Matching a set estimated Vickers hardness within a group of crystals that contain germanium

We look among 12 crystals that contain germanium for an estimated Vickers hardness of 24.79 GPa within 0.20 GPa, calculating one candidate after another with r2SCAN in the unnamed plane-wave code. Known volumes per atom of the candidates, from earlier calculations:

| candidate | structure | volume per atom (Å³) |
|---|---|---|
| GeC | wurtzite | 11.903 |
| Si13Ge | R3 | 20.324 |
| SiGe3 | P-4m2 | 22.042 |
| Ge2SnN4 | P2_1/m | 13.709 |
| Si3Ge | C2/m | 20.733 |
| Si4Ge5Sn | I-4m2 | 22.646 |
| Ge7Sn | Pmn2_1 | 24.324 |
| Ge3N4 | P6_3/m | 12.328 |
| SiGe | P-6m2 | 21.331 |
| Si2Ge3Sn | P3m1 | 23.652 |
| GeSn5N8 | I-4 | 14.252 |
| Si6GeSn | Cm | 21.978 |

In earlier results for crystals that contain germanium, volumes per atom and estimated Vickers hardnesses mostly move in opposite directions, a larger volume per atom going with a lower estimated Vickers hardness. This guides the choice. First: Ge3N4, giving 13.30 GPa. Too low. Next is GeC, whose volume per atom is smaller (11.903 Å³). Result: 24.77 GPa. This matches 24.79 GPa within the tolerance, so this crystal is the one looked for.